# A crystal with a chosen effective hole mass from among single layers

We search 11 single layers for one with an effective hole mass of 0.584 mₑ (to within 0.040 mₑ), calculating candidates one by one with PBEsol in GPAW.

From earlier calculations, the candidates have the following values of band gap.

| candidate | band gap (eV) |
|---|---|
| HfSn2S6 | 0.969 |
| GaSbSe2S | 0.618 |
| Hf2SnS6 | 1.015 |
| In2Sb2Te2SeS3 | 0.911 |
| Al3In3Te2Se4 | 1.546 |
| InSiTeS2 | 1.528 |
| Ge4TeSe3 | 0.800 |
| W3MoTe8 | 1.192 |
| CdBiClO2 | 3.180 |
| ScGeBiSe4 | 0.965 |
| RbNbCl6 | 2.141 |

For single layers, earlier results suggest that the effective hole mass is mostly larger where the band gap is larger, and the search follows this trend.

We start with GaSbSe2S, which gives 0.397 mₑ.

The result is below the target. Next is Ge4TeSe3, with a larger band gap of 0.800 eV, giving 0.111 mₑ.

For Ge4TeSe3, the value went the wrong way despite its band gap, which shows that other factors matter too. The search goes on. Since the value falls short, we try Hf2SnS6, whose band gap is larger at 1.015 eV. It gives 0.393 mₑ.

A straight line through the last two results puts the target at a band gap of about 1.161 eV. The closest remaining candidate is W3MoTe8 (1.192 eV), which gives 0.478 mₑ.

The last two results point, on a straight line, to a band gap of about 1.413 eV. The nearest remaining crystal is InSiTeS2, with 1.528 eV, giving 0.583 mₑ.

This crystal is the one we were looking for, and the search ends here after five runs.